I looked for a crystal with a maximum zone-centre phonon frequency without LO shift of 247 cm⁻¹, within 20 cm⁻¹, among 8 crystals that contain silver, working through them one at a time with PBE+D3(BJ) in Quantum ESPRESSO. For each candidate, the volume per atom is known from earlier calculations. Here they are:

```
candidate	structure	volume per atom (Å³)
InAgCl4	C2/m	25.062
AgAsNF	R3m	13.556
AgI	P4/nmm	30.086
AgIO4	I-42m	16.174
Ag2S	antifluorite	19.173
AgI	rock salt	27.417
CuAgCl2	P-4m2	19.371
KAgBr2	P-3m1	28.632
```

Earlier results for crystals that contain silver show that those with a larger volume per atom mostly have a lower maximum zone-centre phonon frequency without LO shift, and I used this to guide the choice.

The search began with AgAsNF, at 545 cm⁻¹. To bring the value down, the next candidate needed a larger volume per atom, so I took CuAgCl2 (19.371 Å³), which gave 247 cm⁻¹. That matches 247 cm⁻¹, so this crystal is the one the search was after.